The task is to locate the pressure at which CaAl2SnO6 (R32) reaches a volume per atom of 9.86 Å³, with a tolerance of 0.04 Å³. Calculations were done with CHGNet 0.3.0+D3(BJ) in the chgnet package. Only the following settings can be checked: 0, 5, 10 and 15 GPa.

At 15 GPa, the starting point, the result is 9.40 Å³. So far the value is too low, and pressure lowers the volume per atom. On that basis 10 GPa is next. Outcome: 9.60 Å³.

A straight line through the last two runs reaches the target at about 3.5 GPa. The nearest available setting is 5 GPa, which gives 9.85 Å³. Since this is within tolerance, the search ends after three runs.